To find the biaxial strain in the (001) plane at which MgZnAl4O8 (Cm) has an in-plane stress of 1.73 GPa within 0.40 GPa, runs at several settings are calculated with SevenNet-l3i5 in SevenNet. Calculations are available only at -1.5, -0.75, +0.75 and +1.5 %.

The search begins at -1.5 %, which gives -3.78 GPa. The value found up to this point is too low. More stretching needs more tensile stress, so the search moves to +0.75 %, where the result is 1.84 GPa. The result is within the tolerance, and with that the search is complete after two runs.